A crystal with the wanted ionisation energy among films that contain silicon

Question: which of 12 films that contain silicon has an ionisation energy of 5.0 eV, within 0.1 eV? The ionisation energy is calculated for one candidate at a time, with LDA in GPAW. Structures used here were first relaxed at the PBE level. Known band gap values for the candidates, from earlier calculations:

```
candidate       crystal structure                     film  band gap (eV)
CuSi2P3(11-20)               P3m1                    3.8 Å            0.8
Si2N2O(010)                Cmc2_1                    8.3 Å            3.0
Si3N4(0001)                P6_3/m                    4.4 Å            1.2
SiSn(100)                    Pmm2         10.7 Å, H-capped            0.8
Si5S8O2(110)                    –   10 Å, O at the surface            3.0
SiC(10-10)               wurtzite         21.4 Å, H-capped            2.4
Si2GeC(11-20)                 R3m                    3.4 Å            0.6
Si5Se2S8(110)                   –  10 Å, Se at the surface            2.0
HfSiO4(110)              I4_1/amd                    7.0 Å            4.0
Si2P2O(010)                Cmc2_1                   12.7 Å            1.0
SiGeO4(100)               P-42_1m                    8.7 Å            2.7
SiO2(0001)                 P3_221                    5.5 Å            3.4
```

Choice of candidate uses a trend from earlier results: among films that contain silicon, those with a larger band gap mostly have a higher ionisation energy. The first calculation, for HfSiO4(110), gives 8.1 eV. Since the value is too high, a crystal with a smaller band gap is chosen next. This is Si3N4(0001), with 1.2 eV, and it gives 6.1 eV. To bring the value down, Si2GeC(11-20) is chosen (band gap 0.6 eV, smaller). Result: 4.9 eV. This is the crystal that was looked for, so the search stops here.